This entry seeks a crystal with a band gap of 2.340 eV, within 0.100 eV, among 9 crystals of space group I-4. Each candidate is calculated in turn with PBEsol, using VASP. The geometries were taken from an earlier relaxation with PBE. The known mean atomic masses of the candidates are as follows.

| candidate | mean atomic mass (u) |
|---|---|
| SiO2 | 20.0 |
| Mg2SiSnN4 | 31.4 |
| VBi2AsO8 | 56.0 |
| ZnGa2Te4 | 102.2 |
| Hf2VAlO8 | 46.9 |
| BaSrRuPbO6 | 62.9 |
| Ge5SnN8 | 42.4 |
| Li2ZnSnSe4 | 64.2 |
| SrCaMo2O8 | 37.3 |

The choice is guided by earlier results for crystals of space group I-4, in which a higher mean atomic mass is mostly accompanied by a smaller band gap.

The search begins with ZnGa2Te4, which gives 0.946 eV. The result falls short of the target. The next candidate is therefore Li2ZnSnSe4, whose mean atomic mass is lower at 64.2 u, and it yields 1.421 eV. With the result below the target, VBi2AsO8 follows, having a mean atomic mass of 56.0 u, which is lower. Its result is 2.378 eV. With the target of 2.340 eV met within the tolerance, the search ends here, after three runs, with this crystal.